Among 9 crystals of the WC type, the search looks for one with a formation energy of -1.40 eV/atom (within 0.05 eV/atom). Each candidate is calculated separately with OFR2 in VASP 6.6.1.

The table below lists the mean nearest-neighbour distance of each candidate, taken from earlier calculations.

| candidate | mean nearest-neighbour distance (Å) |
|---|---|
| HfTe | 2.875 |
| IrRu | 2.665 |
| PtRu | 2.701 |
| TaC | 2.267 |
| YTe | 3.084 |
| ZrTe | 2.905 |
| LuTe | 3.018 |
| TiTe | 2.774 |
| NbC | 2.268 |

Among crystals of the WC type, earlier results suggest that the formation energy mostly falls as the mean nearest-neighbour distance rises. The search uses this to choose the next candidate. The search begins with PtRu, which gives 0.13 eV/atom. The last result is too high, so a crystal with a larger mean nearest-neighbour distance is next: YTe, whose mean nearest-neighbour distance is 3.084 Å. It gives -1.43 eV/atom. The search stops here, since this crystal is the one that was looked for.